Which of 14 crystals that contain iron has a formation energy of -1.77 eV/atom, within 0.08 eV/atom? To answer this, the formation energy is calculated for one candidate at a time with vdW-DF-cx in SIESTA 5.4.2.

Earlier calculations provide the mean nearest-neighbour distance of every candidate, as listed in the following table.

| candidate | mean nearest-neighbour distance (Å) |
|---|---|
| CrFeO3 (R3c) | 1.92 |
| FeRu (CsCl type) | 2.54 |
| FeCoCuPd (Pmmm) | 2.52 |
| FeCoPdRh (Pmmm) | 2.61 |
| ScFeBi2O6 (C2/m) | 2.02 |
| FeCoNiPd (Pmmm) | 2.54 |
| Ba3CdFe2O6 (C2/m) | 2.16 |
| FePd3 (Cu3Au type) | 2.71 |
| FePb2TeSe2 (P3m1) | 2.89 |
| MnFeCoPd (Pmmm) | 2.55 |
| V2MnFe (P4/mmm) | 2.46 |
| ZnFeO2 (P-6m2) | 2.00 |
| FeNi3 (Cu3Au type) | 2.47 |
| FeRuBi2O6 (C2/m) | 2.04 |

Among crystals that contain iron, a larger mean nearest-neighbour distance has mostly gone with a higher formation energy in earlier results, and the choice of candidates is guided by this.

Beginning with FePd3, the result is -0.09 eV/atom.

Since the result exceeds the target, FeRuBi2O6 is chosen next for its smaller mean nearest-neighbour distance of 2.04 Å. Its value is -1.14 eV/atom.

The value is too high. A crystal with a smaller mean nearest-neighbour distance is taken next, CrFeO3 (1.92 Å), and gives -1.82 eV/atom.

Being within the tolerance, this crystal satisfies the search, and no further candidates are examined.